**Adjusting biaxial strain in the (0001) plane to reach a target in-plane stress in MoSeS (P-6m2)**

The aim is to find the biaxial strain in the (0001) plane that brings the in-plane stress of MoSeS (P-6m2) to -5.673 GPa, to within 0.500 GPa. Each run is a calculation with PBE+D3(BJ) in VASP. Calculations are available only at -2, -1, +1 and +2 %.

The calculation at +1 %, the first in the series, gives 2.424 GPa. The value found up to this point is too high. More stretching needs more tensile stress, so the search moves to -2 %, where the result is -5.428 GPa. The target is reached within the tolerance, and the search finishes here.